Finding a crystal with a wanted band gap among crystals of 5 elements

Which of 15 crystals of 5 elements has a band gap of 6.180 eV, within 0.200 eV? We compute the band gap one candidate at a time with HSE06 in VASP 6.6.1. The geometries come from an earlier PBE relaxation.

Listed below is the mean atomic mass of each candidate, already known:

| candidate | structure | mean atomic mass (u) |
|---|---|---|
| KNaPt4Se3S3 | Cm | 98 |
| K2NaLiAu4S4 | Imm2 | 85 |
| SrLiLaHf3O9 | P3m1 | 61 |
| BaTiSnPbO6 | P4_2/mmc | 61 |
| Y4Sc2GaInN8 | Pm | 46 |
| Ba4Nb2AlFeO12 | Amm2 | 50 |
| BaSrZrTiO6 | Pmm2 | 46 |
| Ba3Sr3Pb2SO | I-42m | 114 |
| CsBe2BO3F2 | R32 | 28 |
| Cs2KScV2O8 | P3m1 | 41 |
| YScSiGeO7 | P1 | 32 |
| Mg2ZnCd3Se2S4 | P3m1 | 61 |
| La4Lu2ScAlO12 | Cm | 58 |
| Tl2SnPbICl5 | Pmmm | 104 |
| BaSrHfTiO6 | Pmmm | 55 |

The choice is guided by earlier results for crystals of 5 elements: where the mean atomic mass is higher, the band gap is mostly smaller. First up is KNaPt4Se3S3: 1.753 eV. Below the target, hence Y4Sc2GaInN8 next, whose mean atomic mass of 46 u is lower. Result: 1.754 eV. Too low. Next is CsBe2BO3F2, with the lower mean atomic mass of 28 u, giving 7.657 eV. By a straight line through the last two results, the target lies at a mean atomic mass of about 33 u. The closest remaining crystal, YScSiGeO7 (32 u), gives 6.273 eV. This lies close enough to the target of 6.180 eV, which makes this crystal the answer.